### An ionisation energy to order: choosing from films with (10-10) faces

Among 13 films with (10-10) faces, I looked for an ionisation energy of 5.726 eV to within 0.100 eV, calculating one candidate at a time with r2SCAN in VASP. All structures were first relaxed with PBEsol, and the calculations start from those. The table below lists the band gap for every candidate, taken from earlier calculations.

| candidate | crystal structure | film | band gap (eV) |
|---|---|---|---|
| SiC(10-10) | P6_3mc | 8.0 Å, H-capped | 3.15 |
| BN(10-10) | wurtzite | 8.8 Å | 4.29 |
| MgO(10-10) | wurtzite | 8.6 Å | 3.46 |
| Ge3Sn(10-10) | P-3m1 | 14.4 Å, H-capped | 0.39 |
| Zn3TeS2(10-10) | – | 10 Å, Te at the surface | 1.29 |
| Mg2Zn3SnO6(10-10) | – | 10 Å, Sn at the surface | 1.33 |
| CdTe(10-10) | wurtzite | 15.9 Å | 1.61 |
| SiO2(10-10) | P3_221 | 11.4 Å | 3.17 |
| LiSbTe2(10-10) | P-3m1 | 14.8 Å | 1.00 |
| CsRbCl2(10-10) | P-3m1 | 16.0 Å | 5.26 |
| BeO(10-10) | wurtzite | 18.7 Å | 6.50 |
| Sc2InN3(10-10) | P-3m1 | 8.4 Å | 0.37 |
| Li3LaBi2(10-10) | P-3m1 | 16.2 Å | 0.32 |

Earlier results for films with (10-10) faces show that those with a larger band gap mostly have a higher ionisation energy, and I used this to guide my choice.

The search opens with CdTe(10-10), whose ionisation energy turns out to be 5.503 eV. The value is too low, so the next candidate has a larger band gap: SiC(10-10), at 3.15 eV, giving 5.230 eV. Against the rule of thumb, the result for SiC(10-10) drifted away from the target. The band gap alone does not decide, and I went on. Since the value is too low, I chose BN(10-10), with a band gap of 4.29 eV, which is larger. The result is 6.565 eV. Drawing a straight line through the last two results, I expect the target near a band gap of 3.57 eV. The closest candidate left is MgO(10-10), at 3.46 eV, which gives 5.685 eV. This crystal fits the target of 5.726 eV, and I stopped there after four runs.